Finding the share of La replaced by Y that gives LaAlO3 (cubic perovskite) the lattice parameter a we want

We run the unnamed code with PBEsol on LaAlO3 (cubic perovskite) and change the share of La replaced by Y until the lattice parameter a lands on 3.72 Å, within 0.01 Å. The settings we can actually compute are 0, 25, 50, 75 and 100 %, and that is the full list.

The first run, at 75 %, gives 3.70 Å. We're below the target, but with a single run we can't tell which direction helps. So we run at 100 % and get 3.68 Å. The linear estimate from the last two runs puts the target at about 50 %. So we go to 50 %, the nearest setting we have, which gives 3.72 Å. This one lands close enough to 3.72 Å, inside the tolerance, and the search ends.